The question is which pressure brings the volume per atom of Ti2MoN3 (P-3m1) to 9.444 Å³, within 0.006 Å³. Calculations with PBEsol in Quantum ESPRESSO answer it. Runs are possible only at 0, 1.5, 3 and 4.5 GPa.

First setting: 1.5 GPa. Result: 9.403 Å³. The value so far is too low. It is known that pressure lowers the volume per atom. This points to 0 GPa. The run there gave 9.447 Å³. This meets the target of 9.444 Å³ within the tolerance. The search stops after two runs.